Out of 14 crystals that contain tungsten, which one has a maximum zone-centre phonon frequency without LO shift of 362.86 cm⁻¹, to within 20.00 cm⁻¹? I calculated the candidates one by one with PBE in GPAW 26.7.0.

The table below lists the mean nearest-neighbour distance of each candidate, as known from earlier calculations.

```
candidate	structure	mean nearest-neighbour distance (Å)
WSiGe	I4mm	2.65
WP	I4_1md	2.47
TiW	CsCl type	2.75
HfW	Cmmm	2.87
TiTaW2	P4/mmm	2.78
NbWMo2	Heusler	2.77
AgW	CsCl type	2.78
AlW	WC type	2.77
WMo	Cmmm	2.74
Rb2WCl6	Fm-3m	2.66
W3Si4Ge2	C2/m	2.63
WSe3	ReO3 type	2.47
WC	WC type	2.21
RuWO4	Cmmm	1.97
```

Earlier results for crystals that contain tungsten suggest that a larger mean nearest-neighbour distance usually goes with a lower maximum zone-centre phonon frequency without LO shift, and we use that to guide the choice. For the first calculation I took W3Si4Ge2. The result is 400.30 cm⁻¹. Too high, so the next choice is WSiGe, whose mean nearest-neighbour distance is larger at 2.65 Å. The result is 359.87 cm⁻¹. That is within tolerance, so this crystal is the answer to the search.